Selection from crystals of space group Pnma for a given minimum optical phonon frequency

Looking among 10 crystals of space group Pnma for a minimum optical phonon frequency of 58.88 cm⁻¹ within 4.00 cm⁻¹. Minimum optical phonon frequency is calculated for one candidate at a time, with PET-OMAD-S in UPET. Bulk modulus for each candidate, from earlier calculations:

| candidate | bulk modulus (GPa) |
|---|---|
| ZrSi | 133.2 |
| LuPtSi | 140.2 |
| LiMgP | 50.9 |
| Sr2Sn | 24.6 |
| PdSi | 158.3 |
| MoP | 202.0 |
| TiCoSi | 177.9 |
| Mg2Ge | 51.1 |
| BaH2 | 29.1 |
| ZrMoSi | 170.2 |

Among crystals of space group Pnma, a higher bulk modulus has mostly gone with a higher minimum optical phonon frequency in earlier results. The choice follows this.

Beginning with LuPtSi, the result is 70.97 cm⁻¹. The result is too high, so ZrSi follows, its bulk modulus lower at 133.2 GPa. Result 144.91 cm⁻¹. ZrSi moved away from the target, against the rule of thumb, so bulk modulus is not all that counts. The search continues. To bring the result down, Sr2Sn was tried, having a lower bulk modulus of 24.6 GPa. It gives 48.85 cm⁻¹. Linear estimate from the last two results: bulk modulus about 35.9 GPa. Closest remaining is BaH2, at 29.1 GPa, giving 57.64 cm⁻¹. This is the crystal sought, found after four runs.